### A target mean nearest-neighbour distance for ZnPt (P4/mmm) and the thickness of a film with (110) faces that yields it

The task is to find the thickness of a film with (110) faces at which ZnPt (P4/mmm) has a mean nearest-neighbour distance of 2.6546 Å. A deviation of 0.0010 Å is allowed. Each run uses PBE in VASP 6.6.1. The runs are limited to 6.1, 10.2, 14.2 and 18.3 Å.

At 10.2 Å, the first run gives 2.6650 Å. We are above the target. With one run, the trend is unknown. The next run is at 14.2 Å and gives 2.6723 Å. The last change made things worse. The next setting is 6.1 Å, on the opposite side. It yields 2.6542 Å. The value lies within the tolerance. We stop after three runs.